### Target density of K2TeO3 (P-3): determination of the required share of K replaced by Na

For K2TeO3 (P-3), the share of K replaced by Na giving a density of 3.79 g/cm³ within 0.02 g/cm³ is located with PBEsol calculations in VASP 6.6.1. Calculations can be carried out only at 0, 25, 50, 75 and 100 %.

The first run, at 0 %, gives 3.53 g/cm³.

The opening run at the outermost setting gave too low a value. The search was accordingly continued on the only side left, with 25 %, for which 3.76 g/cm³ was obtained.

The direction was right, but the change was too small. At 50 %, further on, 3.80 g/cm³ is obtained.

The target of 3.79 g/cm³ is thus met within the tolerance, and the search is concluded after three runs.

Interpolation between the runs places exactly 3.79 g/cm³ at about 43.8 %.